**Density of Si7Ge2Sn7 (P3m1) as a function of pressure**

A series of r2SCAN calculations with VASP was used to identify the pressure at which the density of Si7Ge2Sn7 (P3m1) comes to 4.74 g/cm³, within 0.01 g/cm³. Calculations are available only at the following settings: 0, 1, 2, 3 and 4 GPa.

The first setting, 3 GPa, gives a value of 4.81 g/cm³.

Because pressure raises the density, a value that is too high indicates on which side the target lies. The next run was therefore made at 2 GPa and yielded 4.74 g/cm³.

The tolerance is thus satisfied, and the search terminates after two runs.